# Finding the share of Ga replaced by Al that gives GaP (zinc blende) a chosen density

The density of GaP (zinc blende) is to be brought to 2.77 g/cm³, within 0.08 g/cm³, by varying the share of Ga replaced by Al. Each run is an MS2 calculation in GPAW. Runs are possible only at the following settings: 0, 25, 50, 75 and 100 %.

A first run at 25 % yields 3.62 g/cm³. This is too high, and one run does not show which way to go. A second run at 0 % gives 4.04 g/cm³. Drawing a straight line through the last two results puts the target near 76 %. The run at 75 %, the nearest setting, gives 2.77 g/cm³. The target 2.77 g/cm³ is met within the tolerance, and the search ends.